We ask at which pressure the density of YbWSnO6 (P4mm) reaches 7.87 g/cm³ within 0.02 g/cm³, and answer this with SevenNet-0 calculations in SevenNet. We compute this quantity only at 0, 3, 6 and 9 GPa.

A first calculation at 3 GPa gives 7.73 g/cm³. So far the value is too low. The known trend that pressure raises the density points toward 9 GPa, and the run there produces 7.99 g/cm³. A linear estimate from the last two runs puts the target near 6.2 GPa, so we run at 6 GPa, the closest available setting, and obtain 7.87 g/cm³. With this value inside the tolerance around the target of 7.87 g/cm³, the search concludes.